**Searching films that contain rhodium for a given density of states near the Fermi level**

Which of these 13 films that contain rhodium has a density of states near the Fermi level of 0.45 states/eV per atom, within 0.04 states/eV per atom? We'll check them one by one, using r2SCAN in the unnamed code.

Each candidate has a known mean nearest-neighbour distance from earlier calculations. They are listed below.

```
candidate     crystal structure                     film  mean nearest-neighbour distance (Å)
PtRh(10-10)                R-3m                    5.5 Å                                2.620
NbRh(101)                P4/mmm                    9.1 Å                                2.682
AlRh(110)             CsCl type                    8.5 Å                                2.534
Rh2SiGe(010)             Pmc2_1                   12.9 Å                                2.365
Rh5Ir(100)                    –  13 Å, Rh at the surface                                2.655
LaRhSi3(100)               I4mm                   10.6 Å                                2.518
YRh2Ge2(100)             I4/mmm                    6.1 Å                                2.536
VRh8(100)                     –   8 Å, Rh at the surface                                2.571
ThRh2(10-10)           P6_3/mmc                    4.0 Å                                2.613
Zr2Rh(101)               I4/mcm                    4.2 Å                                2.553
NiRhAs(001)              P4/nmm                   12.2 Å                                2.404
RhGe(001)                 P2_13                    9.7 Å                                2.473
HfRh3(111)           Cu3Au type                    4.5 Å                                2.635
```

Earlier results on films that contain rhodium tell us something. Mean nearest-neighbour distances and densities of states near the Fermi level mostly rise together there. A larger mean nearest-neighbour distance points to a higher density of states near the Fermi level. That guides the search.

We start with Rh2SiGe(010). Its density of states near the Fermi level comes out at 0.31 states/eV per atom.

Too low. So next we want a larger mean nearest-neighbour distance. That's RhGe(001), at 2.473 Å. It gives 0.51 states/eV per atom.

Linear estimate: a mean nearest-neighbour distance of about 2.441 Å. Closest remaining: NiRhAs(001), at 2.404 Å. Value: 0.32 states/eV per atom.

So the search ends without a match. From what we have seen, and from the rule we used, the right crystal would have its mean nearest-neighbour distance between 2.404 Å and 2.473 Å. No remaining candidate has that. The closest was RhGe(001), with 0.51 states/eV per atom.